We search for the biaxial strain in the (0001) plane that brings the density of GaIn4Bi5 (R3m) to 6.652 g/cm³. The tolerance is 0.009 g/cm³. All runs use PBE in the unnamed code. The runs are limited to 0, +0.75, +1.5 and +2.25 %.

First run: at 0 %, the value is 6.719 g/cm³. The current value is too high. The next setting follows from physics, because stretching a crystal usually lowers its density. We choose +1.5 %. It yields 6.595 g/cm³. The last two runs, joined by a straight line, hit the target near +0.81 %. The closest available setting is +0.75 %, which gives 6.655 g/cm³. The tolerance is met, so the search ends. It took three runs in total.